**Step by step: reaching a chosen density in Al3InO6 (Cm) by changing the biaxial strain in the (001) plane**

Our question is simple to state: what biaxial strain in the (001) plane brings the density of Al3InO6 (Cm) to 4.49 g/cm³, to within 0.01 g/cm³? Calculations with SevenNet-0 in SevenNet will tell us. Runs are available at -1, -0.5, 0, +0.5 and +1 % and at no other settings.

A first calculation at 0 % yields 4.45 g/cm³. It helps to recall that stretching a crystal usually lowers its density. With the value too low, this points us toward -1 %, which gives 4.52 g/cm³.

The straight line through our last two points crosses the target near -0.57 %. Running at -0.5 %, the closest setting, gives 4.49 g/cm³. This is within the tolerance of the target, so the search ends here after three runs.